Which of 12 crystals that contain yttrium has a Debye temperature of 678 K, within 20 K? Candidates are calculated one by one, using PBEsol in VASP 6.6.1.

For each candidate, the mean nearest-neighbour distance from previous calculations is tabulated below.

| candidate | structure | mean nearest-neighbour distance (Å) |
|---|---|---|
| YBiO3 | P-3m1 | 2.3192 |
| Y3Cu2Au | P-3m1 | 2.9413 |
| Y2ScN3 | Immm | 2.3315 |
| NaYSO | Pmm2 | 2.3285 |
| YScB4 | Pmmm | 2.0728 |
| YScAl2N4 | C2/m | 2.1086 |
| YCo2B2 | I4/mmm | 2.1574 |
| Y3ZrB8 | P6/mmm | 2.1140 |
| Y2InCu | P4/mmm | 3.1152 |
| YMg | P-6m2 | 3.3034 |
| YGaO3 | Pnma | 2.0307 |
| Y2ScAlO6 | P-6m2 | 2.0085 |

Past results for crystals that contain yttrium suggest that a larger mean nearest-neighbour distance mostly means a lower Debye temperature, and this is used to guide the search.

Y3ZrB8 was calculated first and gives 829 K.

The value exceeds the target. We therefore moved to Y2ScN3, whose mean nearest-neighbour distance is larger at 2.3315 Å, and obtained 685 K.

This crystal fits the target, and the search stops here.